Which of 8 crystals that contain germanium has a band gap of 0.5 eV, within 0.1 eV? The candidates were calculated one at a time with PBEsol in VASP to answer this. The crystal structures used here had been relaxed beforehand with PBE. Each candidate's mean atomic mass, available before the search, appears in the table below.

| candidate | structure | mean atomic mass (u) |
|---|---|---|
| Si2GeN4 | P2_1/m | 26.40 |
| GeSn | zinc blende | 95.67 |
| Si3Ge | P3m1 | 39.22 |
| Ge2SiN4 | R3m | 32.77 |
| Mg2WGeO6 | R3 | 40.11 |
| Si7Ge3 | Imm2 | 41.45 |
| Si2Ge | C2/m | 42.93 |
| SiGe2 | P3m1 | 57.78 |

The choice of candidates was guided by a trend seen earlier for crystals that contain germanium: where the mean atomic mass is higher, the band gap is mostly smaller.

Starting with Mg2WGeO6, the calculation yields 2.0 eV.

Since the result lies above the target, the next candidate has a higher mean atomic mass. It is SiGe2, at 57.78 u, and it gives 0.0 eV.

Since the result lies below the target, the next candidate has a lower mean atomic mass. It is Si2Ge, at 42.93 u, and it gives 0.3 eV.

Being too low, the result leads to Si7Ge3, a candidate with a lower mean atomic mass of 41.45 u. Its calculation gives 0.4 eV.

This is the crystal the search was looking for, so no further candidates were examined.